In this example we want to find the strain along [0001] under uniaxial stress at which the density of TiTa2C3 (P-3m1) comes to 11.77 g/cm³, within 0.01 g/cm³. We answer this with calculations using PET-OMAD-S in UPET 0.3.1. Only -3, -1.5, 0, +1.5 and +3 % are available as settings for the runs, and any answer must be chosen from among them.

To get started, we calculate at 0 % and obtain 11.63 g/cm³. Because the current value is too low, we need to push it the other way. Here a basic physical fact helps: stretching a crystal usually lowers its density. Following it, we choose -1.5 % and obtain 11.70 g/cm³.

The last two runs define a straight line that crosses the target at around -3.0 %. At -3 %, the closest setting to that, the result is 11.77 g/cm³. This is close enough to 11.77 g/cm³ to count as a match, so no further runs are needed. In total we made three runs.

Before moving on, let us collect the runs we have just described in one table, keeping the order in which they were done.

```
strain (%)  density (g/cm³)
0                     11.63
-1.5                  11.70
-3                    11.77
```